Determination of the share of Se replaced by Te that sets the lattice parameter b of InAgSe2 (R-3m)

The task is to find the share of Se replaced by Te at which the lattice parameter b of InAgSe2 (R-3m) reaches 4.20 Å, within 0.01 Å. This is determined by calculations with HSE06 in the unnamed code. Permitted settings for the runs: 0, 16.7, 83.3 and 100 %.

The search starts at 0 %, with a result of 3.96 Å. Run 1 was made at an extreme setting. Its result falls short of the target, which leaves the settings on one side as the only candidates. 16.7 % follows and yields 4.00 Å. Direction correct, step insufficient. The next run at 100 % gives 4.25 Å. A straight line through the last two runs reaches the target at about 83 %. The nearest available setting is 83.3 %, which gives 4.21 Å. This is within the tolerance, and the search ends.